# Crystals of space group R-3m: crystal with a given maximum zone-centre phonon frequency without LO shift

We seek, among 12 crystals of space group R-3m, one whose maximum zone-centre phonon frequency without LO shift is 452 cm⁻¹ within 20 cm⁻¹, calculating the maximum zone-centre phonon frequency without LO shift of one candidate at a time with PET-MAD-S 1.6+D3(BJ) in UPET. For each candidate, the volume per atom is already available from earlier calculations:

```
candidate   volume per atom (Å³)
BaSr3F8                    16.93
RbLaF4                     18.72
PdPt3S8                    18.93
Sb2Se3                     27.06
CoAgO2                     10.19
Sc2Al2GaN5                  9.54
Sb2TeSe2                   28.76
LiAgSb2F12                 16.95
B4PN3                      11.44
LiAsBr4                    23.93
NaAsF4                     12.45
KCoO2                      10.89
```

Trend for crystals of space group R-3m from earlier results: larger volume per atom, mostly lower maximum zone-centre phonon frequency without LO shift. The candidates are chosen accordingly.

1. The first candidate is PdPt3S8. Its maximum zone-centre phonon frequency without LO shift: 353 cm⁻¹.
2. The result falls short of the target. Next: BaSr3F8, whose volume per atom is smaller (16.93 Å³). Result: 358 cm⁻¹.
3. Too low, so a crystal with a smaller volume per atom is next: NaAsF4, with volume per atom 12.45 Å³. It gives 440 cm⁻¹.

The result matches the target 452 cm⁻¹, so this is the crystal looked for. The search stops after three runs.